At what strain along [1-100] under uniaxial stress does GeO2 (P3_121) reach a uniaxial stress of 0.41 GPa, within 0.08 GPa? I worked it out with r2SCAN calculations in the unnamed plane-wave code. Keep in mind that I can only compute at -1.6, -0.8, +0.8 and +1.6 %.

My first run was at +1.6 %, which gives 0.80 GPa.
So far the value is too high. We know that more stretching needs more tensile stress, so the next setting I tried was +0.8 %. It gave 0.40 GPa.
That meets the target within the tolerance, after two runs.
I'd expect exactly 0.41 GPa at around +0.820 %, interpolating between the runs.